The search concerns 12 crystals that contain zirconium. The aim is to find one with a density of 3.69 g/cm³ ± 0.20 g/cm³, calculating the candidates one at a time with PBEsol in the unnamed plane-wave code.

For all candidates, the mean atomic mass is known in advance. The values are as follows.

| candidate | mean atomic mass (u) |
|---|---|
| Ca4ZrHf3S12 (Pm) | 58.6 |
| ZrTiGe2 (R-3m) | 71.1 |
| ZrCu2Si2 (I4/mmm) | 54.9 |
| ZrHfWMo3 (R3m) | 123.6 |
| Mg4ZrGeO8 (I-4) | 27.8 |
| Zr3MoN4 (Cmmm) | 53.2 |
| Zr3PbO4F6 (Fm-3m) | 47.1 |
| CaZrCo4Si4 (C2/m) | 47.9 |
| ZrCu (R-3m) | 77.4 |
| ZrNb2Co7Mo3 (R3m) | 75.2 |
| Zr4Si3Ge5 (Cm) | 67.7 |
| Y2Zr2O7 (Fd-3m) | 42.9 |

For crystals that contain zirconium, earlier results indicate that the density is mostly higher where the mean atomic mass is higher. This serves as a guide.

Ca4ZrHf3S12 is calculated first and gives a density of 4.68 g/cm³.

The value lies above the target. Next comes Zr3PbO4F6, which has a lower mean atomic mass, namely 47.1 u, and gives 6.76 g/cm³.

The rule of thumb fails for Zr3PbO4F6, whose result moved away from the target. The mean atomic mass is therefore only a partial guide, and the search continues. Since the value is too high, the search moves to a lower mean atomic mass. Mg4ZrGeO8, with 27.8 u, gives 3.56 g/cm³.

The search is complete. This crystal is the one that was looked for.